We search for the biaxial strain in the (0001) plane that sets the density of GaS (P6_3/mmc) to 4.042 g/cm³ within 0.010 g/cm³. Each run uses PET-MAD-S 1.6+D3(BJ) in UPET. Calculations are available only at -1.5, 0, +1.5 and +3 %.

We begin with 0 %, which gives 3.949 g/cm³.

The current result is too low. It is known that stretching a crystal usually lowers its density. This points to -1.5 %, which yields 4.040 g/cm³.

It matches 4.042 g/cm³ within the tolerance. The search ends after two runs.